We determine the pressure at which LaMgScO4 (I4mm) attains a band gap of 4.21 eV to within 0.01 eV, using G0W0@PBE in VASP 6.6.1. The crystal structures were relaxed beforehand with PBEsol. The accessible settings are restricted to 0, 2, 4 and 8 GPa.

The search begins at 0 GPa, with a result of 4.33 eV. The first run used a setting at one end of the available range and gave a value above the target, so only settings on one side remain. The next run, at 2 GPa, gives 4.31 eV. The last step went in the right direction but not far enough, so 8 GPa is next. It gives 4.21 eV. The result is close enough to the target of 4.21 eV, so no further runs are needed.